This section concerns the biaxial strain in the (001) plane needed for the minimum direct gap of SrTiO3 (cubic perovskite) to reach 2.141 eV, within a tolerance of 0.005 eV. I ran PBE calculations in VASP 6.6.1 at successive settings. Calculations can be carried out only at the following settings: 0, +0.8, +1.6 and +2.4 %.

The first run, at 0 %, gave 2.175 eV. Starting from an extreme setting gave a value that was too high. With every remaining setting on one side, +0.8 % was tried next, and the result was 2.139 eV. This lies within the tolerance around the target of 2.141 eV, so I ended the search after two runs. Between the computed settings, 2.141 eV would be reached exactly at approximately +0.756 %.